Target for this search: an ionisation energy of 4.2 eV, within 0.1 eV, among 12 films that contain antimony. Candidates are calculated in turn with PBE in Quantum ESPRESSO 7.5.

From earlier calculations, band gap is already known for each candidate:

| candidate | crystal structure | film | band gap (eV) |
|---|---|---|---|
| LiSbSe2(010) | P2_1/m | 8.6 Å | 0.5 |
| Al5SbAs3P(010) | Imm2 | 4.1 Å | 1.4 |
| PbSb2O6(11-20) | P-31m | 5.4 Å | 2.5 |
| Ga4SbAs2P(010) | Cm | 8.2 Å | 1.0 |
| LiZnSb(10-10) | P6_3mc | 11.6 Å | 0.2 |
| AlInSbAs(11-20) | R3m | 8.7 Å | 0.9 |
| GaIn4Sb3As2(11-20) | R3m | 6.8 Å | 0.4 |
| Al2GaIn2Sb5(11-20) | R3m | 6.8 Å | 0.2 |
| Ga5SbP4(100) | Imm2 | 6.0 Å | 0.4 |
| Ga2In3Sb2As3(11-20) | R3m | 4.4 Å | 1.3 |
| Al3GaSb3As(11-20) | R3m | 10.8 Å | 0.6 |
| Ga5SbAs4(11-20) | R3m | 6.2 Å | 0.3 |

The choice of candidates draws on earlier results for films that contain antimony, in which those with a larger band gap mostly show a higher ionisation energy.

A first calculation on GaIn4Sb3As2(11-20) yields 4.7 eV.

Since the result is too high, LiZnSb(10-10) is chosen next for its smaller band gap of 0.2 eV, and it gives 4.2 eV.

Here the result is within the tolerance around the target 4.2 eV, so this is the crystal sought.